# Which value of the biaxial strain in the (0001) plane gives Cu (hcp) the required Fermi velocity

The task: find the biaxial strain in the (0001) plane at which Cu (hcp) has a Fermi velocity of 9.880 ×10⁵ m/s, give or take 0.010 ×10⁵ m/s. Each trial is a PBE calculation run in FLEUR MaX-R8.1. The structures used here were relaxed beforehand with PBEsol. The available settings are limited to -2, -1, 0, +1 and +2 %.

The first run, at 0 %, gives 9.977 ×10⁵ m/s. That is too high. From one run we cannot tell which way to go, so we try +2 % next. It gives 9.851 ×10⁵ m/s. The results at 0 % and +2 % lie on either side of the target. A run at +1 %, between them, gives 9.907 ×10⁵ m/s. Neither +1 % nor +2 % gives a result within the tolerance, although the target of 9.880 ×10⁵ m/s lies between them and they are neighbouring settings. The nearer one is +1 %, at 9.907 ×10⁵ m/s. If we join the two results with a straight line, the target is reached at about +1.5 %.